Among 13 crystals of space group C2, we look for a formation energy of −1.877 eV/atom, within 0.100 eV/atom. The formation energy of each candidate is calculated in turn, with PBE in SIESTA 5.4.2. From earlier calculations we already know the volume per atom of every candidate. These values are collected in the following table.

```
candidate       volume per atom (Å³)
CuAuSi4Sn4                      21.7
Li4ZrHfO6                       10.3
TaGaAs                          16.7
SiGe2SnS8                       25.6
Li2AlInW4O16                    11.3
Ga4In4Sb3As3P2                  28.5
ScInSi2O7                       12.2
Li4C2SO5                        11.3
SiGeSn2S8                       26.7
Zn2SnO3                         14.6
SiCO4                           13.2
Na4SiCS6                        22.8
GaIn10Sn                        27.5
```

For crystals of space group C2, earlier results give a useful rule: the volume per atom and the formation energy mostly rise together, so a larger volume per atom points to a higher formation energy. We let this guide the search. Our first calculation is for Zn2SnO3, with a result of −1.248 eV/atom. To bring the result down, we pick a crystal with a smaller volume per atom, namely Li4ZrHfO6 at 10.3 Å³. The calculation gives −2.841 eV/atom. From the last two results, a straight line suggests a volume per atom of roughly 12.9 Å³. Among the candidates still open, SiCO4 is closest with 13.2 Å³. It gives −1.918 eV/atom. That is within the tolerance, so this crystal is the one we wanted.